# Search over pressure for a target lattice parameter a of BaAl2SnO6 (R32)

This search looks for the pressure at which BaAl2SnO6 (R32) reaches a lattice parameter a of 5.285 Å, within 0.003 Å. I ran the calculations with PBEsol in VASP 6.6.1. Only the settings 0, 2.5, 5 and 7.5 GPa are open to me for calculations.

Starting point: 0 GPa, result 5.353 Å. The last value was too high. Because pressure usually shortens the lattice parameters, I chose 2.5 GPa for the next run, and it gave 5.329 Å. From a straight line through the last two runs I expected the target near 7.1 GPa. The run at 7.5 GPa, the nearest setting, gave 5.287 Å. The result lies within the tolerance of the target, so no further runs are needed.